### A crystal with the chosen density among crystals of space group I4mm

Goal: a density of 5.3 g/cm³, within 0.2 g/cm³, among 11 crystals of space group I4mm. The density comes from PBEsol calculations in VASP, one candidate at a time. Here is the mean atomic mass of each candidate, known beforehand.

```
candidate    mean atomic mass (u)
GaAgSn                         99
GaAuSn                        128
CoNiMoSi6                      42
Cd4PbSe2S3                     91
LaScPbO4                       65
ZrCr2CN2                       39
SrRhPbO4                       66
LaMgScO4                       39
K3NaBr2O                       45
Sc2Hf2Cu3Ag                    93
GaCuSn                         84
```

For crystals of space group I4mm, those whose mean atomic mass is higher have mostly had a density that is higher as well, according to earlier results. That guides which candidate comes next.

First candidate: GaAuSn, with a density of 10.6 g/cm³. Too high, so I pick LaScPbO4, whose mean atomic mass is lower at 65 u. Its result is 7.4 g/cm³. Above target. The next choice is LaMgScO4, with a lower mean atomic mass of 39 u, giving 5.3 g/cm³. With this, the crystal that meets the target of 5.3 g/cm³ is found, and the search ends.